The question is which of 11 crystals of four elements has a mean nearest-neighbour distance of 1.96 Å, within 0.03 Å. The mean nearest-neighbour distance is calculated with PBE in VASP, one candidate at a time.

The table gives the known mean atomic mass of every candidate.

\begin{tabular}{lrr}
\hline
candidate & structure & mean atomic mass (u) \\
\hline
Mg2Zn2Te3Se & Pmm2 & 80.14 \\
Ga6SbPSe4 & C2/m & 73.91 \\
Ba2Hf3PbO9 & P4/mmm & 77.42 \\
ZrInFeAu & P4mm & 114.71 \\
AlGaInN3 & Pmm2 & 42.26 \\
Na2CuSi2O6 & P2\_1/c & 23.79 \\
FeCoNiPd & Pmmm & 69.97 \\
Mg4HfGeO8 & P3m1 & 34.02 \\
AlGa3AsP3 & Amm2 & 50.50 \\
ScAlGa2N4 & Pm & 33.43 \\
Li2Ta2P3Cl3 & Amm2 & 57.51 \\
\hline
\end{tabular}

Earlier results for crystals of four elements show that those with a higher mean atomic mass mostly have a larger mean nearest-neighbour distance, and this guides the choice of candidates.

For ZrInFeAu, the first candidate, the result is 2.82 Å. The next candidate, Li2Ta2P3Cl3, has a lower mean atomic mass of 57.51 u, chosen because the last result was too high. Its result is 2.53 Å. Since the result exceeds the target, the next choice is ScAlGa2N4, whose mean atomic mass of 33.43 u is lower. It yields 1.95 Å. The search therefore ends here, with this crystal as the one sought.